Thickness of a film with (10-10) faces required for a given band gap of CdTe (wurtzite)

The task is to determine the thickness of a film with (10-10) faces at which the band gap of CdTe (wurtzite) reaches 1.266 eV, within 0.040 eV. This is addressed by calculations with PBEsol in SIESTA. Only the following settings can be evaluated: 4, 7.9, 11.9 and 15.9 Å.

The search begins at 11.9 Å, which gives 1.398 eV. With the value too high and only one run available, the correct direction is unknown. A run at 4 Å gives 2.002 eV.

The step proved to be in the wrong direction. A run at 15.9 Å, on the opposite side, yields 1.266 eV. This satisfies the tolerance, and the search is concluded.

For reference, the complete set of runs is tabulated below in the sequence in which they were carried out.

\begin{tabular}{lr}
\hline
thickness (Å) & band gap (eV) \\
\hline
11.9 & 1.398 \\
4 & 2.002 \\
15.9 & 1.266 \\
\hline
\end{tabular}